# Setting the band gap of Bi2Se3 (single layer) by biaxial strain in its plane

For Bi2Se3 (single layer), which biaxial strain in its plane gives a band gap of 1.250 eV within 0.010 eV? Calculations with HSE06 in VASP 6.6.1 answer this. All geometries come from a prior relaxation with PBE. The run grid is fixed at 0, +1, +2 and +3 %. Points between these settings cannot be run.

First run, at 0 %: 1.433 eV. The first run used a setting at the end of the range. Its result was too high. Only settings on one side remain. The next run uses +1 %. It gives 1.338 eV. The last two points, joined by a straight line, hit the target near +1.9 %. Next run: +2 %. Result: 1.249 eV. This is within the tolerance. The search ends after three runs.